Our goal was a density of 5.82 g/cm³, within 0.01 g/cm³, for ZnO (wurtzite). The question was which biaxial strain in the (10-10) plane gave this, and we found out by calculation with HSE06 in the unnamed plane-wave code. We restricted ourselves to -3, -2, -1 and 0 %, because no calculations could be carried out at any other setting.

Our first run was at 0 %. It gave 5.66 g/cm³. At this point the value was too low. We knew that stretching a crystal usually lowers its density, so we chose -2 % as the next setting, on the side that this pointed to. It gave 5.77 g/cm³. A straight line through the last two runs reached the target at about -2.9 %. The nearest setting available was -3 %, which gave 5.82 g/cm³. The value lay within the tolerance, and the search was complete after three runs.